Using PET-OMat-S in UPET, we calculate the elastic constant C44 of 10 crystals with the spinel structure one at a time until one comes to 103.6 GPa, within 3.0 GPa.

We already have the volume per atom for each candidate from previous calculations:

| candidate | volume per atom (Å³) |
|---|---|
| ZnAl2O4 | 9.768 |
| Ga2CdS4 | 20.833 |
| CdAl2O4 | 10.878 |
| ZnIn2S4 | 22.123 |
| Cr2NiSe4 | 19.492 |
| Cr2CdS4 | 19.612 |
| ZrFe2O4 | 12.553 |
| ZnCo2Te4 | 23.675 |
| Sc2FeSe4 | 23.975 |
| In2FeS4 | 21.701 |

Among crystals with the spinel structure, a larger volume per atom has mostly gone together with a lower elastic constant C44 in earlier results, and we use this to choose.

1. Our first choice is Ga2CdS4. Its elastic constant C44 is 51.2 GPa.
2. Since this falls short, we choose a candidate with a smaller volume per atom, namely ZrFe2O4 (12.553 Å³). Its result is 42.8 GPa.
3. Here the rule of thumb fails, since ZrFe2O4 moves the result away from the target. We bear in mind that the volume per atom is not all that counts and continue. To bring the value up, we pick ZnAl2O4, whose volume per atom of 9.768 Å³ is smaller. This yields 137.9 GPa.
4. From a straight line through the last two results, the target should lie at a volume per atom of about 10.772 Å³. Among the remaining crystals, CdAl2O4 is closest with 10.878 Å³. Its result is 101.7 GPa.

So this crystal is the answer, matching 103.6 GPa closely enough.